# Zn2AlAgSe4 (I-42m): tuning the Debye temperature through the share of Se replaced by S

The task is to find the share of Se replaced by S that brings the Debye temperature of Zn2AlAgSe4 (I-42m) to 259.4 K, within 3.0 K. Each run is a calculation with PET-MAD-S 1.6 in UPET 0.3.1. The choice of setting is limited. A run can be made at 0, 25, 50, 75 and 100 % only.

The search starts at 100 %, which gives 309.8 K. The value from the first run is too high. That run used the outermost setting, so nothing lies further in that direction. We therefore turn to 75 %, and obtain 287.1 K.

The last two runs define a straight line. It meets the target at roughly 44 %. The closest setting available is 50 %, with a result of 271.9 K. A straight line through the last two runs reaches the target at about 29 %. The nearest available setting is 25 %. It gives 257.9 K. This is within the tolerance. No further run is needed.